The question here is which of 8 crystals of space group Pm-3m has a minimum direct gap of 0.5 eV, within 0.1 eV. The minimum direct gap is calculated one candidate at a time with HSEsol in VASP. The crystal structures used here had been relaxed beforehand with a different method, r2SCAN.

Each candidate's mean atomic mass is known in advance and appears in the table below.

```
candidate  mean atomic mass (u)
YAl3N4                     28.2
Ca3BiN                     68.6
Sr3BiN                     97.2
Sr3SiO                     61.4
Ba3BiN                    127.0
Ca3SiO                     32.9
Al3InN4                    31.5
ScAl3N4                    22.7
```

For crystals of space group Pm-3m, previous calculations suggest that a higher mean atomic mass usually goes together with a smaller value of the minimum direct gap. The search made use of this trend.

The search starts with Sr3SiO, which gives 0.2 eV.

The value is too low. The next choice is therefore Ca3SiO, which has a lower mean atomic mass of 32.9 u, and its result is 0.4 eV.

This is within the tolerance of the target, so this crystal is the one that was looked for.